### Adjusting the biaxial strain in the (001) plane to reach a set minimum direct gap in Ge2N2O (Cmc2_1)

We sought the biaxial strain in the (001) plane at which the minimum direct gap of Ge2N2O (Cmc2_1) reaches 3.318 eV to within 0.030 eV, using HSE03 calculations in VASP. The crystal structures used in these calculations had previously been relaxed with PBE. Runs are available at 0, +1, +2 and +3 % and at no other settings.

An initial calculation at +2 % returned 3.509 eV.

With the value too high and only one run available, the direction was uncertain, so a second calculation was carried out at +1 %. It gave 3.696 eV.

A linear estimate based on the last two runs places the target near +3.0 %. We therefore calculated at +3 %, the closest available setting, and obtained 3.305 eV.

The result is within the tolerance, and no further runs were needed. In total the search took three runs.